Worked example: the biaxial strain in the (0001) plane at which K2BaMgP2O8 (P-3m1) reaches a given density

The task is to find the biaxial strain in the (0001) plane at which K2BaMgP2O8 (P-3m1) has a density of 3.86 g/cm³, within 0.01 g/cm³. Each trial is a PET-OMat-S+D3(BJ) calculation in UPET. It should be borne in mind that the computations are limited to -1.5, -1, -0.5 and 0 %.

A first calculation at 0 % yields 3.83 g/cm³.

As the current value is too low and stretching a crystal usually lowers its density, the search moves to -0.5 %. This gives 3.86 g/cm³. The value is now close enough to 3.86 g/cm³, and no further runs are needed.